For ScAlInN3 (P3m1), the task is to find the biaxial strain in the (0001) plane at which the density equals 5.864 g/cm³ to within 0.009 g/cm³. The runs below are PBEsol calculations done in VASP 6.6.1. The runs can only be made at the following settings: -1, -0.5, 0, +0.5 and +1 %.

The search begins with a run at 0 %, which gives 5.913 g/cm³.

To correct a value that is too high, we use the fact that stretching a crystal usually lowers its density. This leads to +0.5 %, and the run gives 5.868 g/cm³.

Since this is close enough to 5.864 g/cm³, the search is complete.